**A target formation energy among crystals of space group Pnma**

Problem: which of 14 crystals of space group Pnma has a formation energy of −0.52 eV/atom, within 0.10 eV/atom? The formation energy is calculated with r2SCAN+rVV10 in the unnamed plane-wave code, one candidate at a time.

Previous calculations provide the volume per atom of all candidates. They are collected in the following table.

```
candidate  volume per atom (Å³)
SnSeO4                   15.178
NiSi                     11.815
TiSi                     14.659
ZrRuP                    15.155
Se2C                     28.595
Sb2Se3                   27.786
As2Se3                   24.844
Te2C                     33.970
Sc2Se3                   20.976
SnTeO4                   16.808
GeS                      21.173
SnSe                     27.300
CuSbS2                   20.541
BaF2                     17.526
```

In earlier results for crystals of space group Pnma, the volume per atom and the formation energy mostly rise together: a larger volume per atom, a higher formation energy. This trend guides the search among the candidates.

The first candidate is Sc2Se3. Its formation energy comes out at −1.88 eV/atom. Since the value is below the target, we move to a larger volume per atom and take Sb2Se3, whose volume per atom is 27.786 Å³. The result is −0.29 eV/atom. A straight line through the last two results puts the target at a volume per atom of about 26.801 Å³. Of the remaining candidates, SnSe comes nearest (27.300 Å³). It gives −0.48 eV/atom. This crystal meets the target −0.52 eV/atom within the tolerance, so it is the one sought. The search ends after three runs.